For CaCoNiGe2 (I-4m2), we look for the biaxial strain in the (001) plane that gives a density of states near the Fermi level of 0.827 states/eV per atom within 0.004 states/eV per atom. Each run is a calculation with LDA in SIESTA. The calculations use structures that had previously been relaxed with PBEsol. Only the settings -3, -2, -1 and 0 % can be used in the calculations.

The first run, at -3 %, gives 0.737 states/eV per atom.

An extreme setting was tried first. Its result falls short of the target, which leaves settings on one side only. Next: -1 %, with 0.807 states/eV per atom.

A straight line through the last two runs reaches the target at about -0.4 %. The nearest available setting is 0 %, which gives 0.826 states/eV per atom.

This agrees with the target of 0.827 states/eV per atom within the tolerance, which concludes the search after three runs.